## Identifying a crystal with a prescribed maximum zone-centre phonon frequency without LO shift among crystals of space group P-3m1

The aim is to identify which of 12 crystals of space group P-3m1 has a maximum zone-centre phonon frequency without LO shift of 625 cm⁻¹, to within 20 cm⁻¹. The maximum zone-centre phonon frequency without LO shift is calculated with PET-OMat-S in UPET, one candidate at a time.

Values of the mean nearest-neighbour distance, obtained in earlier calculations, are available for all candidates and are given below.

```json
[
  {"candidate": "SrMg2N2", "mean nearest-neighbour distance (Å)": 2.2961},
  {"candidate": "NiRh2Ge3", "mean nearest-neighbour distance (Å)": 2.5772},
  {"candidate": "Ta2CrC3", "mean nearest-neighbour distance (Å)": 2.1659},
  {"candidate": "CrPtTe2", "mean nearest-neighbour distance (Å)": 2.8118},
  {"candidate": "Al2GaAs3", "mean nearest-neighbour distance (Å)": 2.6607},
  {"candidate": "YMn2Sb2", "mean nearest-neighbour distance (Å)": 2.7856},
  {"candidate": "YZn2Si2", "mean nearest-neighbour distance (Å)": 2.5580},
  {"candidate": "Ga2PbH2", "mean nearest-neighbour distance (Å)": 1.8873},
  {"candidate": "Mg4ZnCdO6", "mean nearest-neighbour distance (Å)": 2.1572},
  {"candidate": "TiMo2N3", "mean nearest-neighbour distance (Å)": 2.1573},
  {"candidate": "LaIn2N3", "mean nearest-neighbour distance (Å)": 2.4374},
  {"candidate": "TiCrSe2", "mean nearest-neighbour distance (Å)": 2.6093}
]
```

In selecting candidates, use is made of the observation, based on earlier results for crystals of space group P-3m1, that a larger mean nearest-neighbour distance is mostly associated with a lower maximum zone-centre phonon frequency without LO shift.

As the first candidate, Ga2PbH2 is calculated, yielding a maximum zone-centre phonon frequency without LO shift of 1279 cm⁻¹.

This value is too high, so a crystal with a larger mean nearest-neighbour distance is considered next: LaIn2N3, whose mean nearest-neighbour distance is 2.4374 Å. It gives 497 cm⁻¹.

The straight line defined by the last two results reaches the target at a mean nearest-neighbour distance of approximately 2.3474 Å. The next calculation is therefore made for SrMg2N2, whose mean nearest-neighbour distance of 2.2961 Å is closest, and gives 475 cm⁻¹.

The value obtained for SrMg2N2 moved in the wrong direction, indicating that the mean nearest-neighbour distance is not all that governs the result. To raise the result, a candidate with a smaller mean nearest-neighbour distance is selected, namely Mg4ZnCdO6 (2.1572 Å). It yields 619 cm⁻¹.

The result matches the target of 625 cm⁻¹ within the tolerance, so this crystal is identified as the one sought.